We determine the pressure at which the effective hole mass of LiTaO3 (R-3c) reaches 0.73 mₑ within 0.01 mₑ, using r2SCAN calculations in the unnamed code. Calculations are available only at the following settings: 0, 8, 12 and 16 GPa.

The first setting, 12 GPa, yields 0.71 mₑ.

The value falls short of the target, and the direction of change is not yet known. A run at 16 GPa gives 0.70 mₑ.

Since the previous step increased the deviation, the next setting is 8 GPa, on the other side, with 0.73 mₑ.

This agrees with the target within the tolerance. The search ends after three runs.